## Which share of Zn replaced by Mg gives Zn3CdSe4 (P-43m) the required band gap

The task is to find the share of Zn replaced by Mg at which the band gap of Zn3CdSe4 (P-43m) reaches 1.76 eV, within 0.05 eV. WC calculations in Elk 10.4.9 provide the answer. These calculations use structures previously relaxed with PBE. The setup permits calculations at 0, 33.3, 66.7 and 100 % and at no other settings.

The search begins at 66.7 %, which gives 1.41 eV.

Too low. Since one point does not fix the direction, a second run at 100 % follows and yields 1.78 eV.

That result meets the tolerance, and the search ends after two runs.

Interpolating between the runs, exactly 1.76 eV would occur at about 98.2 %.